## Locating the biaxial strain in the (100) plane at which Sr2HfTiO6 (Amm2) attains a target strain normal to the plane

Calculations with PBE (unnamed code) are used to find the biaxial strain in the (100) plane that brings the strain normal to the plane of Sr2HfTiO6 (Amm2) to 1.7 %, within 0.2 %. Calculations are available only at the following settings: -3, -1.5, +1.5 and +3 %.

An initial run at -1.5 % gives 0.9 %. It is known that a crystal that is stretched in a plane usually gets thinner across it. As the value so far is too low, the search moves to -3 %, which gives 1.8 %. As this is within tolerance of the target value, no further runs are needed. By interpolation, the setting for a value of exactly 1.7 % is approximately -2.83 %.